For AlBAs2 (P-4m2), we need the pressure at which its volume per atom comes to 17.46 Å³ within 0.05 Å³. We find it with r2SCAN runs in VASP 6.6.1. Runs can only be done at 0, 2, 4 and 6 GPa.

At 6 GPa, the first result is 17.17 Å³.
So far the result is too low. Given that pressure lowers the volume per atom, 2 GPa is the natural next step, and it gives 17.78 Å³.
A straight line through the last two runs reaches the target at about 4.1 GPa. The nearest available setting is 4 GPa, which gives 17.46 Å³.
The search ends at 4 GPa with 17.46 Å³, after three runs.